This search aims to find the share of V replaced by Nb at which VMoS4 (single layer) attains a lattice parameter b of 5.48 Å, to within 0.01 Å, using PET-OMAD-S calculations in UPET. Only the settings 0, 33.3, 66.7 and 100 % were available for the calculations, and any answer must be drawn from them.

A first calculation at 0 % gives 5.42 Å. With the first run at a limit of the range and its value too low, the search could move in one direction only. It turned next to 66.7 %, and the result was 5.54 Å. A straight line through the last two runs reaches the target at about 33 %. The nearest available setting is 33.3 %, which gives 5.48 Å. The value is therefore acceptable, and the search concludes after three runs in total.